Pressure as a control parameter for the minimum direct gap of KNa2CuO2 (I4mm)

The question is at which pressure the minimum direct gap of KNa2CuO2 (I4mm) reaches 1.863 eV, within 0.020 eV. We answer it with LDA calculations in FLEUR. Structural relaxation was done beforehand, with r2SCAN. For this question, only the settings 0, 4, 8 and 12 GPa are open to us in the runs.

We start at 8 GPa and obtain 2.279 eV. This is too high, and one point alone does not tell us which way to move. The second run, at 12 GPa, gives 2.288 eV. Wrong direction. A run on the other side, at 4 GPa, gives 2.263 eV. Right direction, not far enough. A run at 0 GPa gives 1.852 eV. The target is reached within the tolerance after four runs, and the search is complete.